**Mean nearest-neighbour distance of Ba4Nb2AlFeO12 (Amm2) as a function of strain along [010] under uniaxial stress**

We look for the strain along [010] under uniaxial stress at which Ba4Nb2AlFeO12 (Amm2) has a mean nearest-neighbour distance of 2.129 Å, within 0.001 Å. The runs use PBE in VASP 6.6.1. The calculations are restricted to the settings 0, +1.5, +3 and +4.5 %.

A first calculation at 0 % returns 2.125 Å.

With the value too low, the next setting is chosen on the side indicated by physics: stretching a crystal usually moves its atoms apart. This gives +1.5 %, with the result 2.129 Å.

This meets the target 2.129 Å within the tolerance. The search ends, having taken two runs.